This page records a search for the pressure that gives CoMo2 (fluorite) a change in volume per atom of -3.096 %, within 0.100 %. All runs were made with SevenNet-0 in SevenNet. Only the settings 1.5, 3, 4.5 and 6 GPa can be used for the runs.

A first run at 1.5 GPa gives -0.838 %.

Too high a value was returned by the first run, made at an extreme setting. This left settings on a single side, of which 3 GPa was taken next. It gave -1.630 %.

The last two runs are joined by a straight line, which meets the target at about 5.8 GPa. The nearest setting, 6 GPa, gives -3.091 %.

Since the tolerance is satisfied, the search stops at this point, after three runs.

The table below lists every run described above, in the order in which it was performed.

\begin{tabular}{lr}
\hline
pressure (GPa) & change in volume (\%) \\
\hline
1.5 & -0.838 \\
3 & -1.630 \\
6 & -3.091 \\
\hline
\end{tabular}